# Ti2N (I4_1/amd): setting the density by biaxial strain in the (001) plane

The question is which biaxial strain in the (001) plane brings the density of Ti2N (I4_1/amd) to 4.873 g/cm³, within 0.008 g/cm³. Calculations with PBEsol in VASP answer it. Runs are possible only at -0.75, 0, +0.75 and +1.5 %.

The search starts at 0 %. The result is 4.923 g/cm³. The value so far is too high. It is known that stretching a crystal usually lowers its density. This points to +1.5 %. The run there gave 4.821 g/cm³. A straight line through the last two runs reaches the target near +0.74 %. The nearest available setting is +0.75 %. It gives 4.871 g/cm³. This meets the target of 4.873 g/cm³ within the tolerance. The search stops after three runs.